# Searching crystals of the Cu3Au type that contain aluminium for a specified density of states near the Fermi level

The task is to find which of 8 crystals of the Cu3Au type that contain aluminium has a density of states near the Fermi level of 0.303 states/eV per atom, within 0.010 states/eV per atom. The density of states near the Fermi level is calculated for one candidate at a time with r2SCAN in GPAW. Geometries were taken from a prior relaxation with PBEsol. The following table lists the mean atomic mass, already known, for each candidate.

\begin{tabular}{lr}
\hline
candidate & mean atomic mass (u) \\
\hline
Al3Rh & 45.96 \\
Al3Au & 69.48 \\
LiAl3 & 21.97 \\
Al3Ag & 47.20 \\
Al3Cu & 36.12 \\
AlPt3 & 153.06 \\
Mg3Al & 24.97 \\
AlNi3 & 50.77 \\
\hline
\end{tabular}

Earlier results for crystals of the Cu3Au type that contain aluminium show that those with a higher mean atomic mass mostly have a higher density of states near the Fermi level. This guides the choice of candidates.

The search begins with Mg3Al, which gives 0.374 states/eV per atom.

This is above the target, so a crystal with a lower mean atomic mass is taken next: LiAl3, with a mean atomic mass of 21.97 u. It gives 0.298 states/eV per atom.

This lies within the tolerance, which identifies this crystal as the one sought.